For 12 crystals of space group P4mm, PBE calculations in VASP 6.6.1 determine the volume per atom one crystal at a time until one matches 28.20 Å³ within 1.00 Å³. We already know the mean atomic mass of every candidate, as the following table shows.

```
candidate  mean atomic mass (u)
ZnTe3O                     92.8
GeSb3Te                   113.1
Bi3Te2S                   152.4
Sr4Ta2O                   104.1
YTl4                      181.3
Hf2TaN3                    96.7
TiSi2                      34.7
Sc2AlP3                    35.0
AlCu6                      58.3
Cs2Ge3                     96.7
ZrSi3N3                    31.1
Ni3PtSi4                   60.4
```

Among crystals of space group P4mm, a higher mean atomic mass mostly goes with a larger volume per atom, according to earlier results. The search uses this to pick candidates.

The first candidate is YTl4, with a volume per atom of 33.08 Å³.

Too high, so we choose Bi3Te2S, whose mean atomic mass is lower at 152.4 u. Its result is 43.66 Å³.

The result for Bi3Te2S moves away from the target, against the rule of thumb, so the mean atomic mass is not all that counts. To bring the value down, the next candidate is ZnTe3O, with a lower mean atomic mass of 92.8 u. It gives 28.67 Å³.

With this result inside the tolerance, the search is complete.